Search over biaxial strain in the (100) plane for MgZn3O4 (I-42m). Target volume per atom: 11.73 Å³ ± 0.01 Å³. Method rigid-ion Morse, program LAMMPS 22 Jul 2025. The grid of settings is fixed at -1.5, -0.75, 0, +0.75 and +1.5 %, so every run has to use one of these.

The starting run, at 0 %, yields 11.77 Å³.

Current result: too high. Because stretching a crystal usually gives it more volume, -0.75 % is the setting to try next. The run gives 11.73 Å³.

This is within tolerance of the target, so the search ends.